A crystal with a set longitudinal speed of sound among crystals of space group Pm-3m that contain carbon

Which of 12 crystals of space group Pm-3m that contain carbon has a longitudinal speed of sound of 3.6 km/s, within 0.2 km/s? The longitudinal speed of sound is calculated with PET-MAD-S 1.6 in UPET, one candidate at a time.

From earlier calculations, the candidates have the following mean nearest-neighbour distances:

| candidate | mean nearest-neighbour distance (Å) |
|---|---|
| Zr4CN3 | 2.3128 |
| La3ScC | 2.8560 |
| V4C | 2.1400 |
| La3PbC | 2.8168 |
| Ti4C3N | 2.1580 |
| TaV3C4 | 2.1277 |
| Ta3MoC4 | 2.2176 |
| HfTa3C4 | 2.2487 |
| Ta3VC4 | 2.2008 |
| Sc4CN3 | 2.2623 |
| Sc3PbC | 2.4620 |
| In4CN3 | 2.3440 |

Among crystals of space group Pm-3m that contain carbon, earlier results link a larger mean nearest-neighbour distance to a lower longitudinal speed of sound in most cases. The search uses this. The first candidate is Sc4CN3, with a longitudinal speed of sound of 9.5 km/s. Since the result lies above the target, La3PbC comes next, with a larger mean nearest-neighbour distance of 2.8168 Å. Its value is 4.0 km/s. Too high, so the search moves to a larger mean nearest-neighbour distance and takes La3ScC (2.8560 Å), which yields 3.5 km/s. This crystal fits the target, and no further candidates are needed.